# Energy above the undeformed crystal of KZnF3 (cubic perovskite) as a function of biaxial strain in the plane normal to [111]

For KZnF3 (cubic perovskite), the biaxial strain in the plane normal to [111] is sought at which the energy above the undeformed crystal equals 4.3 meV/atom, within 0.3 meV/atom. Calculations with PBE, carried out in the unnamed plane-wave code, provide the answer. Calculations can be performed only at the following settings: -2.5, -2, -1.5, -1 and -0.5 %.

The initial run is made at -2.5 %. It gives 6.8 meV/atom. At this stage the result is too high. It is known that the energy rises as the crystal is deformed further, and the search therefore moves to -2 %, where the value is 4.3 meV/atom. This result agrees with the target of 4.3 meV/atom within the tolerance, and the search ends after two runs.